# Matching the lattice parameter a of NbCoO4 (Cmmm) to a target value through the pressure

For NbCoO4 (Cmmm), the pressure giving a lattice parameter a of 6.248 Å (within 0.006 Å) is determined by a series of PBEsol runs in GPAW 26.7.0. Calculations are available for 0, 5, 10 and 15 GPa only.

A first run at 0 GPa gives 6.335 Å.

So far the value is too high. 10 GPa is tried next, since pressure usually shortens the lattice parameters. It gives 6.251 Å.

With this, the tolerance is satisfied. In total, two runs were made.